The goal is a volume per atom of 12.413 Å³ for MgZnO2 (Pm), with a tolerance of 0.030 Å³. We vary the biaxial strain in the (010) plane and calculate each case with PBE in VASP 6.6.1. Not every setting can be computed. The runs are limited to -2, -1, 0, +1 and +2 %.

The first run, at 0 %, gives 12.280 Å³. Here the result is too low. Since stretching a crystal usually gives it more volume, we can tell where to look rather than guess. The next run uses +1 %, and it yields 12.408 Å³. That is close enough to 12.413 Å³, and we can stop here.